## Screening crystals that contain copper for a target formation energy

Which of 8 crystals that contain copper has a formation energy of -0.15 eV/atom, within 0.01 eV/atom? The formation energy is calculated with PET-OMAD-S+D3(BJ) in UPET 0.3.1 for one candidate at a time.

The mean nearest-neighbour distance of each candidate is known from earlier calculations:

| candidate | structure | mean nearest-neighbour distance (Å) |
|---|---|---|
| CuSbSe2 | Pnma | 2.412 |
| In2Cu2SeS3 | C2 | 2.319 |
| Cu2ZnSnSe4 | I-42m | 2.388 |
| CuSbS2 | Pnma | 2.294 |
| CuCl | zinc blende | 2.264 |
| In2CuAuTe2Se2 | C2 | 2.494 |
| AlCuSe2 | I-42d | 2.369 |
| Cu4BrCl3 | P-43m | 2.279 |

Among crystals that contain copper, a larger mean nearest-neighbour distance mostly goes with a higher formation energy, according to earlier results. The search uses this. Candidate 1, CuCl: formation energy -0.38 eV/atom. That is too low. Next comes a crystal with a larger mean nearest-neighbour distance: Cu2ZnSnSe4, at 2.388 Å. It gives -0.30 eV/atom. Below target. In2CuAuTe2Se2, whose mean nearest-neighbour distance is larger at 2.494 Å, gives -0.15 eV/atom. This crystal satisfies the search for -0.15 eV/atom. Total: three runs.